## Which pressure gives the target Fermi velocity for CoSi2 (fluorite)

To find out which pressure brought the Fermi velocity of CoSi2 (fluorite) to 7.85 ×10⁵ m/s (within 0.01 ×10⁵ m/s), I did a series of calculations in the unnamed plane-wave code with r2SCAN. Runs were possible at 0, 2, 4 and 8 GPa and at no other settings.

The first run, at 2 GPa, gave 7.91 ×10⁵ m/s. The value was above the target, but a single run gave no direction, so I tried 4 GPa as well. That gave 7.96 ×10⁵ m/s.

From a linear estimate based on the last two runs, the target lay at about −0.4 GPa. I used 0 GPa, the nearest setting available, and got 7.85 ×10⁵ m/s. That matched the target of 7.85 ×10⁵ m/s within the tolerance, so I stopped.

The table below lists every run from above, in the order it was made.

| pressure (GPa) | mean Fermi velocity (×10⁵ m/s) |
|---|---|
| 2 | 7.91 |
| 4 | 7.96 |
| 0 | 7.85 |